## Finding the biaxial strain in the (0001) plane that gives GaAlP2 (P3m1) a target in-plane stress

At which biaxial strain in the (0001) plane does the in-plane stress of GaAlP2 (P3m1) come to 1.5 GPa, within 0.3 GPa? Calculations with GFN1-xTB in tblite 0.8.0 answer the question. Runs exist only at the following settings: -2, -1, +1 and +2 %.

We start at -2 % and obtain -3.4 GPa. So far the result is too low. Because more stretching needs more tensile stress, the next run uses -1 % and obtains -1.6 GPa. From a linear estimate through the last two points, the target lies near +0.7 %. We take +1 %, the nearest setting, and get 1.5 GPa. This lies within the tolerance, so the search stops.